Using r2SCAN+D3(BJ) in GPAW, we looked for the biaxial strain in the (001) plane at which the band gap of AlF3 (ReO3 type) equals 8.780 eV to within 0.030 eV. The settings open to us are -2, -1, 0, +1 and +2 %, and no runs are possible in between.

The first run, at 0 %, gives 8.579 eV. Because the result is too low and the trend is not yet known, a second calculation follows at -2 %, with 8.795 eV. This lies within the tolerance of the target, so the search ends here, after two runs.